This entry seeks the biaxial strain in the (0001) plane at which Zn3HgTe2S2 (P3m1) has a density of 5.970 g/cm³. A deviation of 0.010 g/cm³ is accepted. The runs use PET-MAD-S 1.6 in UPET 0.3.1. Only the settings -3, -2, -1 and 0 % are available for runs.

The search starts at 0 %. The value there is 5.807 g/cm³. The result up to now is too low. The relevant fact is that stretching a crystal usually lowers its density. This points toward -2 %. At -2 % the value is 5.970 g/cm³. This value counts as a match for the target of 5.970 g/cm³. The search ends here.